### Which of the crystals of space group P4/mmm that contain iridium has the wanted linear thermal expansion coefficient at 300 K?

Here it is shown how one of 14 crystals of space group P4/mmm that contain iridium can be found with a linear thermal expansion coefficient at 300 K within 0.2 ×10⁻⁶/K of 6.9 ×10⁻⁶/K. Each calculation is made with PBEsol in VASP 6.6.1 and covers a single candidate.

From earlier calculations, the shear modulus is already available for every candidate. These values are shown below.

| candidate | shear modulus (GPa) |
|---|---|
| NbAlIr2 | 139 |
| Hg2Ir | 53 |
| TaCu2Ir | 58 |
| ScAlIr2 | 99 |
| NbRhIr2 | 203 |
| PtIr | 141 |
| TaCo2Ir | 165 |
| PdIr | 133 |
| NbCo2Ir | 160 |
| TiZnIr2 | 92 |
| Al2RhIr | 105 |
| Y2CuIr | 43 |
| IrRu | 246 |
| TaRh2Ir | 187 |

For crystals of space group P4/mmm that contain iridium, the shear modulus and the linear thermal expansion coefficient at 300 K have mostly moved in opposite directions in earlier results: a higher shear modulus went with a smaller linear thermal expansion coefficient at 300 K. The next candidate is chosen on this basis.

First, PtIr is calculated, and a value of 7.2 ×10⁻⁶/K is found. This result is too high, so a crystal with a higher shear modulus is chosen next: NbCo2Ir, whose shear modulus is 160 GPa. It gives 7.3 ×10⁻⁶/K. With NbCo2Ir, the search has moved away from the target, contrary to the rule of thumb. Shear modulus is thus only a rough guide, and further candidates are tried. A higher shear modulus should bring the value down, so TaCo2Ir is chosen, with 165 GPa. Its result is 7.0 ×10⁻⁶/K. The target, 6.9 ×10⁻⁶/K, is met within the tolerance, so the search ends with this crystal after three runs.